Using UPET with PET-OMat-S, we go through 16 crystals that contain cobalt, one at a time, to find a mean nearest-neighbour distance of 2.12 Å within 0.03 Å. The table below gives the known mean atomic mass of each candidate.

| candidate | structure | mean atomic mass (u) |
|---|---|---|
| Li2FeCo3O8 | R3m | 26.75 |
| FeCo4 | C2/m | 58.32 |
| Fe5CoNi4 | C2/m | 57.29 |
| Co4Ni3Cu5 | Pmm2 | 60.80 |
| TiCo6SiGe5 | P-6m2 | 60.98 |
| ErCo3B2 | P6/mmm | 60.95 |
| FeCoB | Amm2 | 41.86 |
| Co2Ni2PdPt | P3m1 | 89.46 |
| Al5CoRu4 | P4/mmm | 59.81 |
| Co4Ni3W | P-4m2 | 74.46 |
| FeCo2Pd | P4mm | 70.03 |
| Fe6CoNi | P4/mmm | 56.59 |
| CoNi2Ru3Si3 | I-4m2 | 62.64 |
| CoNiPt2 | Cmmm | 126.95 |
| MgAl4CoO8 | F-43m | 22.80 |
| CoCu | Imma | 61.24 |

We let earlier results for crystals that contain cobalt guide the choice. In those, the ones with a higher mean atomic mass mostly have a larger mean nearest-neighbour distance. First up is TiCo6SiGe5. Its mean nearest-neighbour distance is 2.42 Å. With the result above the target, the next choice is Li2FeCo3O8, which has a lower mean atomic mass of 26.75 u. Its result is 1.88 Å. Linear estimate from the last two results: a mean atomic mass of about 41.96 u. The nearest remaining candidate is FeCoB, with 41.86 u, and it gives 2.11 Å. This is close enough, so the search ends with this crystal after three runs.